## A crystal with a chosen band gap from among crystals of three elements

Among 12 crystals of three elements, we look for one whose band gap comes to 3.500 eV within 0.300 eV, calculating the band gap with GLLB-SC in GPAW 26.7.0 for one candidate after another. All structures had first been relaxed with LDA, and the present calculations were carried out on these relaxed structures.

The candidates are listed below together with their mean atomic mass, which is known already.

| candidate | mean atomic mass (u) |
|---|---|
| Al2CS (R3m) | 24.5 |
| HfSiO4 (I4_1/amd) | 45.1 |
| ZrWO5 (I4mm) | 50.7 |
| BaCa2Sb2 (P-3m1) | 92.2 |
| HfTiO4 (I-4m2) | 48.4 |
| GaAlN2 (Pmc2_1) | 31.2 |
| NaNbO3 (Pnma) | 32.8 |
| AgGaS2 (I-42d) | 60.4 |
| Cd6TeSe5 (R3) | 99.7 |
| NaYF4 (R-3m) | 31.3 |
| ZnSiN2 (Pna2_1) | 30.4 |
| Si5GeN8 (I-4) | 23.2 |

Earlier results for crystals of three elements show that those with a higher mean atomic mass mostly have a smaller band gap. This guides the choice among the candidates. We begin with GaAlN2, for which the calculation gives 4.982 eV. Since the result exceeds the target, we turn to a higher mean atomic mass and take HfSiO4, with 45.1 u, which gives 9.018 eV. That HfSiO4 moves the result away from the target runs against the rule of thumb and indicates that more than the mean atomic mass is involved. The search continues from here. Since the result exceeds the target, we turn to a higher mean atomic mass and take BaCa2Sb2, with 92.2 u, which gives 2.336 eV. Since the result falls short of the target, we turn to a lower mean atomic mass and take AgGaS2, with 60.4 u, which gives 2.172 eV. With AgGaS2 the result moves away from the target rather than towards it. The mean atomic mass is thus not all that matters, though it still guides the further search. As the last result is too low, we move to ZrWO5, whose mean atomic mass is lower at 50.7 u, and obtain 3.415 eV. With this value inside the tolerance, the crystal in question has been found.